Pressure needed to reach a target mean nearest-neighbour distance in ZrGePb2N4 (Cm)

For ZrGePb2N4 (Cm), the question is which pressure gives a mean nearest-neighbour distance of 1.934 Å, within 0.003 Å. Calculations with PBEsol, run in VASP, are used to answer it. Keep in mind that runs exist only for 0, 5, 10, 15 and 20 GPa, so the answer must be one of these settings.

A first calculation at 0 GPa yields 2.005 Å. The value so far is too high. Since pressure usually brings the atoms closer together, the next setting to try is 5 GPa, which gives 1.983 Å. From the last two runs, a linear estimate places the target at roughly 16.1 GPa. The next run is at 15 GPa, the closest available setting, and yields 1.949 Å. A straight line through the last two runs reaches the target at about 19.4 GPa. The nearest available setting is 20 GPa, which gives 1.935 Å. The value is within the tolerance, which completes the search after four runs.

Each run mentioned above appears in the table below, listed in the order of execution.

```
pressure (GPa),mean nearest-neighbour distance (Å)
0,2.005
5,1.983
15,1.949
20,1.935
```